Which of 11 crystals that contain iridium has a maximum atomic spin moment of 4.29 μB, within 0.20 μB? Each candidate is calculated in turn. The calculations use PBE+U in VASP.

The table below shows the volume per atom for each candidate. These values come from earlier calculations.

\begin{tabular}{lr}
\hline
candidate & volume per atom (Å³) \\
\hline
Gd3Au2Ir7 (R-3m) & 18.6 \\
GdIr4Ge12 (Im-3) & 19.3 \\
Cr4Ir2O9F2 (C2/m) & 12.2 \\
Eu2Zn10Ir3 (P4/mbm) & 17.9 \\
Sr3MnIr2O9 (P6\_3mc) & 13.2 \\
Gd2Ga9Ir3 (Cmcm) & 17.1 \\
CoIrPb3O6 (R-3c) & 14.9 \\
Ba2MnIrO6 (I4/mmm) & 14.1 \\
Li5Fe2Ir2O10 (C2) & 10.0 \\
Mg2NiIrO6 (P2\_1/c) & 10.3 \\
Gd2Ir5B4 (Pbam) & 13.5 \\
\hline
\end{tabular}

The candidates are crystals that contain iridium. For such crystals that contain iridium, earlier results link a larger volume per atom with a larger maximum atomic spin moment in most cases. The choice relies on this link. The opening candidate is Gd3Au2Ir7, with a result of 6.90 μB. This lies above the target. The search moves to a smaller volume per atom. The candidate is Ba2MnIrO6 (14.1 Å³), and it gives 4.54 μB. Linear estimate: the target lies at a volume per atom of about 13.6 Å³. Among those left, Gd2Ir5B4 is closest, with 13.5 Å³. It gives 6.88 μB. For Gd2Ir5B4, the value went the wrong way. The rule of thumb failed here. The volume per atom alone does not decide. The search continues. A smaller volume per atom should lower the result. Candidate Li5Fe2Ir2O10 (10.0 Å³) gives 4.24 μB. This is the crystal sought. The search is complete.